The runs below seek the biaxial strain in the (001) plane at which V (bcc) has a Drude plasma energy of 8.059 eV, within 0.010 eV. All of them were carried out with PBE in VASP. Runs can be carried out at -1, -0.5, 0, +0.5 and +1 % and at no other settings.

A first calculation at −0.5 % returns 8.099 eV. The result is too high, but one run cannot show which way the setting should change, so the next calculation is done at −1 %. It gives 8.117 eV. A linear estimate from the last two runs places the target near +0.61 %, so the next run is made at the nearest available setting, +0.5 %. It yields 8.026 eV. According to a linear estimate based on the last two runs, the target is reached at about −0.04 %. The nearest available setting is 0 %, where the result is 8.080 eV. No available setting gives a result within the tolerance of the target. The two neighbouring settings 0 % and +0.5 % bracket 8.059 eV, and the closer of them, 0 %, gives 8.080 eV. A straight line between their results would reach the target at about +0.19 %.